LDA calculations in GPAW are used to find the strain along [001] under uniaxial stress that gives ZnSnO3 (C2/m) a band gap of 0.918 eV. A result within 0.008 eV counts as a match. The settings that can be computed are -3, -1.5, 0, +1.5 and +3 %.

The first calculation is done at +3 %. It gives 0.953 eV. The first run sat at the edge of the available settings. It came out too high. Settings on only one side are left to try. The run with +1.5 % gives 0.920 eV. +1.5 % gives 0.920 eV, which matches 0.918 eV within the tolerance. The search used two runs.